**Target mean nearest-neighbour distance within crystals of space group Pm**

Using PBE in VASP 6.6.1, candidates from 13 crystals of space group Pm are calculated in turn to find a mean nearest-neighbour distance of 2.73 Å, within 0.04 Å.

Candidates with their known mean atomic mass:

```
candidate      mean atomic mass (u)
Li5In3O4                         37
Hf2TiMoSi4                       77
Zr2NbNiSi4                       56
NbWMo2                          117
Cu2AgAuPd2Sn2                   110
Sn2Te2SeS                       101
GeC                              42
PdPt3Si2Ge2                     112
HfSi3GeSnN8                      40
TiNb2WO8                         45
Zr2As3S12N                       45
InBSbAs                          81
HfSi2N4                          42
```

The choice follows earlier results for crystals of space group Pm: those with a higher mean atomic mass mostly have a larger mean nearest-neighbour distance as well.

GeC is calculated first and gives 1.83 Å. Since the value is too low, PdPt3Si2Ge2 is tried next for its higher mean atomic mass of 112 u. It gives 2.48 Å. To raise the result, the next crystal has a higher mean atomic mass: NbWMo2, at 117 u. Its calculation gives 2.75 Å. The search ends here, with this crystal as the answer.